We want to find the biaxial strain in the (10-10) plane at which Mo2C (CdI2 type) has a density of 9.03 g/cm³, within 0.02 g/cm³. To find it, we use calculations with PET-OMAD-S, carried out in UPET. Calculations are available only at the following settings: -1.5, -0.75, 0, +0.75 and +1.5 %.

At +0.75 %, the first calculation gives 9.13 g/cm³. The value so far is too high. Since stretching a crystal usually lowers its density, the next setting should lie on the side this indicates, so we try +1.5 %. It gives 9.04 g/cm³. The result lies within the tolerance, so no further runs are needed.